Target: a band gap of 4.339 eV for KZn2BCl2O3 (R32), within 0.007 eV. The biaxial strain in the (0001) plane is varied in r2SCAN runs with VASP 6.6.1. The structures were relaxed beforehand with PBEsol, a different method. Settings are limited to -1.6, -0.8, 0, +0.8 and +1.6 %.

The first run, at 0 %, gives 4.358 eV. That is too high, and one run does not show which way to go, so a second run follows at -0.8 %: 4.325 eV. The results for -0.8 % and 0 % lie on either side of the target 4.339 eV, but neither is within tolerance. The closest is -0.8 % at 4.325 eV. A straight line between the two results reaches the target at about -0.46 %.